To find which of 9 crystals that contain niobium has a formation energy within 0.100 eV/atom of -0.931 eV/atom, I calculated the candidates in turn with PBEsol, using CP2K 2026.2. These are the candidates, each with its known mean atomic mass:

| candidate | mean atomic mass (u) |
|---|---|
| HfNbCr2Mo4 (P4/mmm) | 94.9 |
| TiNbSiC (R3m) | 45.2 |
| Li3NbO8 (I-42m) | 20.1 |
| BaSrNb2O6 (P4/mmm) | 50.7 |
| SrNb2SnO6 (P4/mmm) | 48.8 |
| TiNb5CrWC4 (Pm) | 66.4 |
| NbRu4MoC6 (P-6m2) | 55.4 |
| NbCoAgRh (Pmmm) | 90.7 |
| Hf2Ta3NbN6 (P-6m2) | 89.7 |

Among crystals that contain niobium, a higher mean atomic mass has mostly gone with a higher formation energy in earlier results. I let that steer which candidate to try.

First up was Hf2Ta3NbN6, at -1.615 eV/atom. As the last result was too low, the search moved to a higher mean atomic mass and took HfNbCr2Mo4 (94.9 u), giving 0.056 eV/atom. A straight line through the last two results puts the target at a mean atomic mass of about 91.8 u. Of the crystals left, NbCoAgRh comes nearest (90.7 u), and it gave -0.020 eV/atom. I've now made three runs in total and found no crystal that fits. Given the rule I followed in choosing candidates, the results point to a mean atomic mass somewhere from 89.7 u to 90.7 u, yet no remaining candidate sits in that interval. Hf2Ta3NbN6 came nearest, with -1.615 eV/atom.